Screening of crystals that contain lutetium by density

Of 9 crystals that contain lutetium, the one whose density equals 6.77 g/cm³ to within 0.30 g/cm³ is to be identified. Calculations are done singly, with PBE using VASP 6.6.1. For all candidates, the mean atomic mass is available in advance. The values are as follows.

```
candidate   structure  mean atomic mass (u)
Lu2Si2O        I4/mmm                 84.42
La2LuN3          Cmmm                 82.47
Lu3Bi           Fm-3m                183.47
Ca3Lu      Cu3Au type                 73.80
Li4LuAl2        F-43m                 36.67
Lu3Au           Im-3m                180.47
Lu3F2           P-4m2                112.58
LuCd3O2        P6/mmm                 90.70
Lu2YF3          P-4m2                 82.64
```

Earlier results for crystals that contain lutetium show that those with a higher mean atomic mass mostly have a higher density. This trend guides the choice of candidates here.

1. Starting with LuCd3O2, the result was 8.43 g/cm³.
2. The result exceeds the target. The next candidate is therefore La2LuN3, whose mean atomic mass is lower at 82.47 u. Its result was 6.69 g/cm³.

The result matches the target of 6.77 g/cm³, so this is the crystal that was looked for. The search took two runs.